Task: find the share of S replaced by Se at which the mean nearest-neighbour distance of PbS (rock salt) reaches 3.01 Å, within 0.01 Å. Calculations use PBEsol in VASP. The search is confined to 0, 25, 50, 75 and 100 %, since runs are possible at these settings only.

Run 1 at 75 %: 3.03 Å. The value exceeds the target. To establish which way to go, a run at 25 % follows. It gives 2.98 Å. The last two runs, joined by a straight line, point to roughly 55 %. Run at 50 %: 3.01 Å. This agrees with the target within tolerance, which ends the search.